# A target maximum zone-centre phonon frequency without LO shift among crystals that contain lanthanum

We want a crystal among 9 crystals that contain lanthanum whose maximum zone-centre phonon frequency without LO shift is 356 cm⁻¹ to within 20 cm⁻¹. Each candidate is calculated separately with PET-OMat-S in UPET.

The mean atomic mass of each candidate is already known:

```json
[
  {"candidate": "LaInCu2 (Heusler)", "mean atomic mass (u)": 95},
  {"candidate": "La2ScAlN4 (R3m)", "mean atomic mass (u)": 51},
  {"candidate": "LaHfTaO6 (P312)", "mean atomic mass (u)": 66},
  {"candidate": "LaScO3 (P-3m1)", "mean atomic mass (u)": 46},
  {"candidate": "LaGdB8C4 (I4/mmm)", "mean atomic mass (u)": 31},
  {"candidate": "CsLaSn2S6 (P4/mmm)", "mean atomic mass (u)": 70},
  {"candidate": "La2Ge (P6_3/mmc)", "mean atomic mass (u)": 117},
  {"candidate": "LaPd2P2 (I4/mmm)", "mean atomic mass (u)": 83},
  {"candidate": "LaBi2 (Cmce)", "mean atomic mass (u)": 186}
]
```

Earlier results for crystals that contain lanthanum show that those with a higher mean atomic mass mostly have a lower maximum zone-centre phonon frequency without LO shift. This guides the choice. The first calculation, for La2ScAlN4, gives a maximum zone-centre phonon frequency without LO shift of 568 cm⁻¹. The value is too high. Moving to a higher mean atomic mass, we take LaPd2P2, whose mean atomic mass is 83 u, and obtain 365 cm⁻¹. That matches the target of 356 cm⁻¹, and the search among the crystals stops here.